This section describes a search over 8 crystals of space group P3m1. The target is an effective hole mass of 3.63 mₑ, with a tolerance of 0.03 mₑ, and each effective hole mass is computed with PBEsol in Quantum ESPRESSO, one candidate at a time.

We start from results that are already available. Earlier calculations give the following values of minimum direct gap for the candidates.

| candidate | minimum direct gap (eV) |
|---|---|
| Al4SbAs3 | 0.57 |
| Al2BSbP2 | 1.45 |
| Al2InB3N6 | 0.76 |
| TiZnN2 | 1.38 |
| La2YSc3O9 | 3.09 |
| Zn2Pb2Te2SeS | 1.27 |
| YAl4InN6 | 1.51 |
| AlGa2BN4 | 3.03 |

To choose among the candidates, we relied on a trend seen in earlier results for crystals of space group P3m1: a larger minimum direct gap mostly comes with a larger effective hole mass.

1. The first candidate is TiZnN2, and its effective hole mass comes out as 0.41 mₑ.
2. The last result falls short, so we go to La2YSc3O9, where the minimum direct gap is larger (3.09 eV). The calculation gives 3.65 mₑ.

With 3.65 mₑ, La2YSc3O9 is within tolerance, so it is the answer. In total we needed two runs.